The target here is a maximum zone-centre phonon frequency without LO shift of 516.8 cm⁻¹ for YClO (P4/nmm), accepted within 0.9 cm⁻¹. Runs at different values of the biaxial strain in the (110) plane are calculated with PBE in VASP 6.6.1 until one meets it. Only the settings 0, +1.5, +3 and +4.5 % can be computed.

At 0 %, the first calculation gives 503.7 cm⁻¹.
Because the first run was made at an extreme setting and came out too low, every remaining choice lies on one side of it. The workflow therefore moves to +1.5 %, and this run returns 510.2 cm⁻¹.
From the last two runs, a linear estimate puts the target at about +3.0 %. The run is made at +3 %, the nearest available setting, and gives 516.5 cm⁻¹.
At +3 % the value is 516.5 cm⁻¹, which is within the tolerance. The search is complete after three runs.